The question for Mg2GaAgTe4 (I-42m) is at which strain along [001] under uniaxial stress its mean nearest-neighbour distance reaches 2.694 Å, within 0.001 Å. We answer it with PBEsol calculations in the unnamed plane-wave code. It is worth keeping in mind that the runs are limited to a fixed set of settings, namely 0, +1.5, +3 and +4.5 %.

The search begins at 0 %, where the value is 2.685 Å. Our current result is too low. We know from physics that stretching a crystal usually moves its atoms apart. This points to +1.5 % as the next setting, and the calculation gives 2.688 Å. The linear estimate from the last two runs is about +4.5 %. The nearest available setting is +4.5 %, and there the value is 2.694 Å. The result therefore meets the target of 2.694 Å within the tolerance, and we end the search.